Value of pressure giving a required lattice parameter b for CO2 (Pnma)

The lattice parameter b of CO2 (Pnma) is to reach 5.111 Å, within 0.020 Å, by choice of the pressure. Runs use HSE06+D3 in VASP. No settings other than 0, 1, 2, 3 and 4 GPa are available for runs.

At 0 GPa the result is 5.291 Å. The current value is too high. It is known that pressure usually shortens the lattice parameters. The next setting is therefore 2 GPa, giving 4.988 Å. Taking the last two runs as a straight line, the target falls at about 1.2 GPa. The closest setting available, 1 GPa, yields 5.106 Å. This meets the target within the tolerance. The search ends after three runs.